I had 12 crystals of space group Cm and wanted one with an effective electron mass of 2.317 mₑ, give or take 0.090 mₑ. Using HSE06 in VASP 6.6.1, I calculated the effective electron mass for one candidate after another.

I started from earlier calculations, which provide the band gap of every candidate, as listed below.

| candidate | band gap (eV) |
|---|---|
| Ag2HgSiTe3S | 1.12 |
| MgVPO6 | 3.92 |
| AlGa2Cd3As3Se3 | 1.36 |
| Na4TiZn2SnSe6S2 | 1.63 |
| GaAgHg2SeS3 | 1.05 |
| GaAgHg2Se3S | 0.73 |
| ZnIn2Se3S | 1.92 |
| Mg2ZnCdTe4 | 2.29 |
| Na2CdSnSe3S | 1.93 |
| Ga4Te2Se3S | 2.62 |
| Na2MgSnSe3S | 2.05 |
| MgVSbO6 | 3.53 |

Among crystals of space group Cm, earlier results suggest that a larger band gap mostly goes with a larger effective electron mass. That gave me a way to choose. I started with Ga4Te2Se3S, which gives 0.380 mₑ. Since the value is too low, I chose MgVPO6, with a band gap of 3.92 eV, which is larger. The result is 2.349 mₑ. That meets the target of 2.317 mₑ, so this crystal is the one.